For BN (wurtzite) I look for the pressure that brings the elastic constant C11 to 904 GPa within 4 GPa. The runs are PET-OMAD-S calculations done in UPET 0.3.1. The available settings are limited to 0, 4, 8 and 16 GPa. No other settings can be run.

Beginning with 0 GPa, I get 879 GPa. The first run used a setting at one end of the available range, and its result was too low. Only the settings on one side of it are left, so I run 8 GPa next. It gives 929 GPa. Drawing a straight line through the two latest results, I expect the target at roughly 4.0 GPa. The nearest setting I can use is 4 GPa. It gives 905 GPa. This meets the target of 904 GPa within the tolerance, so no further run is needed.